Target: a mean nearest-neighbour distance of 2.751 Å, within 0.050 Å. Candidates: 15 crystals of two elements. Each is calculated with r2SCAN in VASP, one at a time. The table below gives the known mean atomic mass for each candidate.

| candidate | mean atomic mass (u) |
|---|---|
| Ag8S (Immm) | 99 |
| MgAu (NiAs type) | 111 |
| ReB (Cmcm) | 99 |
| La5Bi3 (P6_3/mcm) | 165 |
| CdTe (wurtzite) | 120 |
| Sn3Sb4 (P6_3/m) | 120 |
| MgPd (P4/mmm) | 65 |
| Sc2C (CdI2 type) | 34 |
| MnFe2 (CdI2 type) | 56 |
| RuAs4 (P2_1/c) | 80 |
| SrCa3 (Cu3Au type) | 52 |
| Si2Pb (I-4m2) | 88 |
| NiP2 (C2/c) | 40 |
| NiF2 (P4_2/mnm) | 32 |
| PtP2 (Pa-3) | 86 |

Earlier results for crystals of two elements show that those with a higher mean atomic mass mostly have a larger mean nearest-neighbour distance. This guides the choice.

We start with Sn3Sb4, which gives 2.870 Å. The value is above the target, so we pick a lower mean atomic mass. MgAu has 111 u and gives 2.741 Å. This crystal is the one that was looked for.